# Which of the crystals that contain indium has the density we want

Which of these 9 crystals that contain indium has a density of 5.13 g/cm³, within 0.10 g/cm³? We'll check them one by one, using vdW-DF-cx in SIESTA. First, the mean atomic mass. We already have it for all of them:

```
candidate,structure,mean atomic mass (u)
ScInH2F2,R3m,33.3
In2Co3,P-3m1,81.3
ScInN2,R3m,46.9
GaIn3Sb2As2,R3m,100.9
In2SeS,P-6m2,85.2
AlGaIn2Sb4,P-4m2,101.7
AlInSbN,R3m,69.4
GaInS2,R3m,62.2
GaIn2Sb2As,C2/m,103.0
```

Earlier results for crystals that contain indium show a pattern. Those with a higher mean atomic mass mostly have a higher density. We use that to pick the next candidate.

1. We start with In2Co3. Its density comes out at 8.71 g/cm³.
2. Above target. Next is ScInH2F2, whose mean atomic mass is lower, at 33.3 u. We get 3.54 g/cm³.
3. From the last two points, a straight line gives a mean atomic mass of roughly 48.1 u. ScInN2 is closest among the rest, at 46.9 u. We get 5.16 g/cm³.

That matches 5.13 g/cm³. This is the one. It took three runs.